The question addressed here is at which biaxial strain in the (0001) plane the density of NaScO2 (R-3m) reaches 3.55 g/cm³, within 0.01 g/cm³, and calculations with GPAW 26.7.0 at the r2SCAN level are used to answer it. In practice this question can only be addressed at -1, 0, +1 and +2 %, since these are the only settings at which runs are possible.

The first run, at +2 %, gives 3.44 g/cm³. The result so far was too low, and since stretching a crystal usually lowers its density, the next run used +1 %, which gave 3.50 g/cm³. Linear estimation from the two most recent results places the target near +0.2 %. The closest setting on offer is 0 %, where the result is 3.55 g/cm³. The result is therefore close enough to the target, and the search concluded after three runs.